Locating the biaxial strain in the (010) plane at which Co2Sb2SO (Pm) reaches a set in-plane stress

The question for Co2Sb2SO (Pm) is which biaxial strain in the (010) plane gives an in-plane stress of -3.33 GPa within 0.30 GPa. Runs with PET-OMAD-S in UPET settle it. Calculations can be done at -1.5, -0.75, +0.75 and +1.5 % only, which sets the resolution of the answer.

Starting from -0.75 %, the calculation returns -1.61 GPa. The value so far is too high. Since more stretching needs more tensile stress, the next run moves to -1.5 %. It gives -3.29 GPa. With this, the target is met and the search is complete.